Here the task is to pick, out of 13 crystals of space group P3m1, one whose Young's modulus is 42.3 GPa, within 10.0 GPa. Each candidate is run separately with PBE in VASP 6.6.1. Here is the volume per atom for each candidate, taken from earlier calculations:

<table>
<tr><th>candidate</th><th>volume per atom (Å³)</th></tr>
<tr><td>AlGa2P3</td><td>20.85</td></tr>
<tr><td>HgSiSbN</td><td>22.27</td></tr>
<tr><td>LaYS3</td><td>25.15</td></tr>
<tr><td>Si3SnC4</td><td>11.89</td></tr>
<tr><td>TiWC</td><td>12.64</td></tr>
<tr><td>ZrWC</td><td>14.50</td></tr>
<tr><td>AlGaIn2N4</td><td>13.59</td></tr>
<tr><td>Zn3SeS2</td><td>21.29</td></tr>
<tr><td>CsRbHfF6</td><td>19.68</td></tr>
<tr><td>Ga2CO</td><td>12.83</td></tr>
<tr><td>HfWC</td><td>14.15</td></tr>
<tr><td>SiGe2</td><td>22.54</td></tr>
<tr><td>GaAgO2</td><td>13.96</td></tr>
</table>

Going by earlier results for crystals of space group P3m1, those with a larger volume per atom mostly have a lower Young's modulus. This guides which one to try.

First up is AlGa2P3, which gives 123.6 GPa.

Too high. Moving to a larger volume per atom, the next candidate is LaYS3 at 25.15 Å³, giving 36.8 GPa.

With that, the search is over, since this crystal meets the target within tolerance.